The goal is a band gap of 4.20 eV, within 0.10 eV, found among 10 crystals that contain tin. The band gap of each candidate is calculated in turn with mBJ in VASP. The structures come from an earlier relaxation with r2SCAN.

The candidates and their known mean atomic mass are as follows.

| candidate | structure | mean atomic mass (u) |
|---|---|---|
| Sr3Sn2O7 | Cmcm | 51.0 |
| ZnSnAsP | Cc | 72.5 |
| Ge4SnC5 | I-4m2 | 46.9 |
| Ca2TiSnO6 | Fm-3m | 34.3 |
| HfSnO3 | cubic perovskite | 69.0 |
| MgGe2SnO7 | C2 | 36.4 |
| Hf2SiSnO8 | Cmmm | 52.6 |
| CdSnO3 | Pnma | 55.8 |
| TiCd2SnO6 | R3 | 48.7 |
| HfSnSe2S2 | C2 | 86.5 |

Earlier results for crystals that contain tin show that those with a higher mean atomic mass mostly have a smaller band gap. We use this to choose the next candidate. Candidate one is Hf2SiSnO8, which gives 3.70 eV. The result is too low. We move to Ge4SnC5, whose mean atomic mass is lower at 46.9 u, and get 2.19 eV. This time the mean atomic mass misled, and the result for Ge4SnC5 moved away from the target. The search goes on. Since the result is too low, we turn to Ca2TiSnO6, which has a lower mean atomic mass (34.3 u). It gives 4.16 eV. Found it after three runs. The search ends.